Which of 13 films that contain aluminium has an electron affinity of 1.967 eV, within 0.100 eV, is determined by calculating the electron affinity for one candidate at a time with r2SCAN in VASP 6.6.1.

Listed below is the band gap of every candidate, as known from earlier calculations.

| candidate | crystal structure | film | band gap (eV) |
|---|---|---|---|
| Al3As2P(110) | – | 12 Å, P at the surface | 1.37 |
| Al4GaSb4As(010) | Cm | 8.7 Å | 1.09 |
| AlInBiAs(11-20) | R3m | 15.6 Å | 0.55 |
| Al2InBP4(11-20) | P3m1 | 7.5 Å | 1.60 |
| Al3SbPN(010) | Cm | 5.4 Å | 0.65 |
| Al2InP3(100) | Imm2 | 4.0 Å | 2.53 |
| Al2Si2O7(001) | C2/c | 13.2 Å | 5.46 |
| Al2In2BP5(010) | Cm | 3.8 Å | 2.12 |
| AlSb(110) | zinc blende | 6.6 Å | 0.29 |
| Al2In3As3P2(010) | Cm | 6.2 Å | 0.87 |
| AlIn2AsP2(010) | Cm | 4.1 Å | 2.20 |
| AlInSbP(11-20) | R3m | 6.4 Å | 0.67 |
| AlInO3(11-20) | R3m | 6.5 Å | 2.19 |

For films that contain aluminium, earlier results indicate that the electron affinity is mostly smaller where the band gap is larger. Candidates are chosen accordingly.

A value of 3.856 eV is calculated for the first candidate, Al2InBP4(11-20). As the last value lies above the target, Al2Si2O7(001), with a larger band gap of 5.46 eV, follows. It yields 1.441 eV. A smaller band gap is sought because the last value is too low. The candidate Al2InP3(100) (2.53 eV) is taken and gives 3.581 eV. For the target of 1.967 eV, the band gap of the wanted crystal is placed between 2.53 eV and 5.46 eV by the results so far and the search rule. No remaining candidate was found in this range. Of the three runs made, the closest result was given by Al2Si2O7(001), at 1.441 eV.